The aim here is a mean nearest-neighbour distance of 3.65 Å for RbI (rock salt), to within 0.03 Å, by adjusting the share of Rb replaced by Li. Each trial is a calculation with PET-OMAD-S in UPET 0.3.1. The calculations can only be carried out at a fixed set of settings, namely 0, 25, 50, 75 and 100 %.

A first calculation at 100 % yields 2.95 Å. The first run already used a setting at one end of the available range, and its result came out too low. That leaves only settings on one side to try, so the next run uses 75 %. It gives 3.24 Å. If the result changed in a straight line, the target would lie at about 40 %. The run at 50 %, the nearest available setting, gives 3.41 Å. A linear estimate from the last two runs puts the target near 15 %. The nearest setting we can use is 25 %, and it yields 3.54 Å. A straight line through the last two runs reaches the target at about 4 %. The nearest available setting is 0 %, which gives 3.65 Å. The value now falls within the accepted range around the target, so the search is complete after five runs.